The minimum direct gap of Al2O3 (R-3c) as a function of biaxial strain in the (0001) plane

For Al2O3 (R-3c), which biaxial strain in the (0001) plane brings the minimum direct gap to 9.13 eV, give or take 0.03 eV? We find out by running G0W0@PBE in VASP. The geometries come from an earlier relaxation with PBEsol. Only the settings -3, -2, -1 and 0 % can actually be computed here.

At 0 %, the first result is 8.84 eV.

We started at the edge of the range and landed too low. From here the search can only go one way, so we try −1 %. This gives 9.12 eV.

That is within the tolerance, so the search ends here after two runs.